Target: a volume per atom of 12.9 Å³ for Sr2TiNbO6 (P4/mmm), within 0.1 Å³. Calculations with PBEsol in VASP search over biaxial strain in the (110) plane. Only the settings -3, -1.5, 0, +1.5 and +3 % are available for runs.

Run one: 0 %, with 12.4 Å³. It is known that stretching a crystal usually gives it more volume. With the current value too low, the next setting is +3 %, giving 12.9 Å³. That is close enough to 12.9 Å³, within tolerance, so no further run is made.